Transverse speed of sound across crystals of space group P3m1

I used PBE in the unnamed code to find which of 10 crystals of space group P3m1 reaches a transverse speed of sound of 1.63 km/s. The tolerance was 0.10 km/s, and each run covered one candidate. The mean atomic mass is already known for each candidate. Here it is:

| candidate | mean atomic mass (u) |
|---|---|
| ScGaN2 | 35.67 |
| AlRh | 64.95 |
| CdSn2Te2Se | 114.00 |
| In2PN | 68.66 |
| GaIn2Sb2N | 92.81 |
| Al2PN | 24.74 |
| Ga2PN | 46.11 |
| AlBPN | 20.69 |
| In2BSb2P | 85.82 |
| ZnCd3Te2Se2 | 101.97 |

The choice was guided by earlier results for crystals of space group P3m1. In those, a higher mean atomic mass mostly came with a lower transverse speed of sound. The search began with In2BSb2P. That gives 2.14 km/s. The value is too high. Next came GaIn2Sb2N, with a higher mean atomic mass of 92.81 u. That gives 1.85 km/s. The linear estimate from the last two results points to a mean atomic mass near 98.11 u. The closest remaining candidate is ZnCd3Te2Se2, with 101.97 u. Its result is 1.59 km/s. This is the one. The search among the crystals stops here.